# Searching among crystals that contain lead for a chosen volume per atom

The task is to find, among 10 crystals that contain lead, one whose volume per atom equals 12.2 Å³ to within 0.8 Å³. Candidates are calculated one after another with r2SCAN, using the unnamed plane-wave code. The mean atomic mass is already known for each candidate and is listed in the following table.

| candidate | structure | mean atomic mass (u) |
|---|---|---|
| Zr5CuPb3 | P6_3/mcm | 127 |
| SrTa2PbO6 | Fm-3m | 75 |
| La5Pb3 | P6_3/mcm | 165 |
| Pb4SeS3 | R-3m | 125 |
| LaNbAlPbO6 | P4_2/mmc | 56 |
| Ga2SnPbAs2P2 | Cm | 85 |
| La2Pb | P6_3/mmc | 162 |
| Ge3Pb3Te5S | Pmmm | 126 |
| Sr2HfPbO6 | Fm-3m | 66 |
| SiSn2PbO8 | Cmmm | 50 |

The choice of candidates is guided by a trend seen in earlier results for crystals that contain lead, in which a higher mean atomic mass is mostly accompanied by a larger volume per atom. Calculated first, Ge3Pb3Te5S has a volume per atom of 30.1 Å³. The last result lies above the target, which points to a crystal with a lower mean atomic mass. SiSn2PbO8, at 50 u, produces 11.3 Å³. A linear estimate from the last two results gives a mean atomic mass of about 54 u. LaNbAlPbO6 is nearest among those left. Its mean atomic mass is 56 u, and it gives 12.2 Å³. With this value close to 12.2 Å³, the search has found its crystal after three runs.